# Adjusting the pressure to reach a set lattice parameter a in Ti3Al (P6_3/mmc)

At which pressure does the lattice parameter a of Ti3Al (P6_3/mmc) come to 5.6812 Å, within 0.0030 Å? This was determined from PBEsol calculations performed in VASP. Runs are available at 0, 1.5, 3 and 4.5 GPa and at no other settings.

The first calculation, at 4.5 GPa, gave 5.6141 Å.

The current result was too low, and given that pressure usually shortens the lattice parameters, the appropriate next setting was 3 GPa. This run returned 5.6353 Å.

A straight line through the last two points reaches the target at about -0.2 GPa. The nearest available setting is 0 GPa, which gave 5.6813 Å.

With this value inside the tolerance, the search was concluded.

A complete record of these runs, given in the order in which they were performed, appears in the table below.

| pressure (GPa) | a (Å) |
|---|---|
| 4.5 | 5.6141 |
| 3 | 5.6353 |
| 0 | 5.6813 |